Finding the pressure at which ZrTiTa2Si2 (Amm2) reaches a target change in volume per atom

At what pressure is the change in volume per atom of ZrTiTa2Si2 (Amm2) -6.8 %, to within 0.2 %? We find out with r2SCAN calculations in VASP. Runs are possible only at 3, 6, 9 and 12 GPa.

A run at 6 GPa opens the search with -3.7 %. This exceeds the target, but one result cannot say which way to move. A second run at 9 GPa gives -5.3 %. By a straight line through the two latest runs, the target falls at about 11.8 GPa. The closest setting, 12 GPa, yields -6.7 %. This meets the target of -6.8 % within the tolerance, and the search stops.